For ScGe2SbTe5 (P3m1), the volume per atom depends on the strain along [11-20] under uniaxial stress. Runs with rev-vdW-DF2 in VASP 6.6.1 find the strain along [11-20] under uniaxial stress that gives 29.33 Å³, within 0.02 Å³. Runs are possible only at 0, +1.2, +2.4 and +3.6 %.

The first run, at 0 %, gives 29.16 Å³.
Result so far: too low. From physics, stretching a crystal usually gives it more volume. The search therefore continues with +1.2 %, which gives 29.32 Å³.
The run at +1.2 % gives 29.32 Å³. This meets the target of 29.33 Å³. Total: two runs.